We want the pressure that brings the mean nearest-neighbour distance of NiPtSiGe (Pm) to 2.35 Å, give or take 0.01 Å. Calculations with PBE, run in VASP, are used to find it. Runs can only be done at 0, 5, 10 and 15 GPa. Nothing in between is available.

First run at 5 GPa: 2.37 Å. Because pressure usually brings the atoms closer together, and the current value is too high, 15 GPa is the setting to try next. It gives 2.33 Å. A straight line through the last two runs reaches the target at about 10.0 GPa. The nearest setting available is 10 GPa, which gives 2.35 Å. This meets the target of 2.35 Å to within the tolerance, and the search ends.